# Finding the shear strain between [001] and [110] that gives PbSe (rock salt) the wanted band gap

Here we search for the shear strain between [001] and [110] that gives PbSe (rock salt) a band gap of 0.55 eV, within 0.02 eV. Each run is a calculation with r2SCAN in the unnamed code. Only the settings 0, +1.8, +3.6 and +5.4 % can be used for the runs, so we have to pick from this list.

For a start, we try 0 %, which gives 0.66 eV. Here is what we know so far: the first run used the end of the range, and its value is too high. The remaining settings all lie on one side of it. Trying +3.6 % next, we get 0.42 eV. A linear estimate based on the last two runs points to about +1.6 %. At +1.8 %, the nearest available setting, the result is 0.54 eV. That is close enough to the target of 0.55 eV, so the search stops here after three runs.

To sum up, this table shows each run we made, in the same order as in the text.

| strain (%) | band gap (eV) |
|---|---|
| 0 | 0.66 |
| 3.6 | 0.42 |
| 1.8 | 0.54 |